Setting the thickness of a film with (100) faces to get the target electron affinity for GaAlN2 (Pmn2_1)

I wanted to find the thickness of a film with (100) faces at which GaAlN2 (Pmn2_1) has an electron affinity of 3.63 eV (tolerance 0.01 eV), so I ran Quantum ESPRESSO with PBE at several settings. Of all the settings, only 4.8, 6.3, 7.9 and 9.5 Å are open to me for runs.

Starting at 4.8 Å, I got a value of 3.89 eV.

The value from my first run was too high, and that run had used the last setting available in that direction. That left one side only, so I tried 7.9 Å and got 3.61 eV.

The results at 4.8 Å and 7.9 Å enclose the target, and a run at 6.3 Å between them gave 3.64 eV.

That falls within the tolerance, so I did not need further runs. It took three runs in all.

For reference, this table lists every run from above in the order it was made.

| thickness (Å) | electron affinity (eV) |
|---|---|
| 4.8 | 3.89 |
| 7.9 | 3.61 |
| 6.3 | 3.64 |